### Finding the strain along [001] under uniaxial stress that gives NaLiMn2O4 (Pmm2) a chosen band gap

Let me now determine at which strain along [001] under uniaxial stress the band gap of NaLiMn2O4 (Pmm2) equals 1.097 eV to within 0.005 eV. I calculate it with PBEsol, running Quantum ESPRESSO 7.5. For this question I work with the settings -3, -2, -1 and 0 % only, because those are the ones at which a run can be done.

At 0 % I obtain 1.060 eV.

My first run used a setting at one end of the range, and the value came out too low. That leaves settings on one side only, so I try −1 % next, which gives 1.095 eV.

This is near enough to 1.097 eV, and the search is finished.